Target mean nearest-neighbour distance for ZrRu (CsCl type): a search over pressure

The aim of this search is to find the pressure at which the mean nearest-neighbour distance of ZrRu (CsCl type) reaches 2.80 Å, within 0.01 Å. Each setting is checked by a calculation with PET-OMAD-S in UPET 0.3.1. Calculations are limited to a fixed set of settings, namely 0, 5, 10 and 20 GPa.

A first calculation at 5 GPa yields 2.77 Å.

The value obtained so far is too low. Because pressure usually brings the atoms closer together, the search moves to 0 GPa, which gives 2.80 Å. With this, the target of 2.80 Å is met within the tolerance, and no further runs are needed.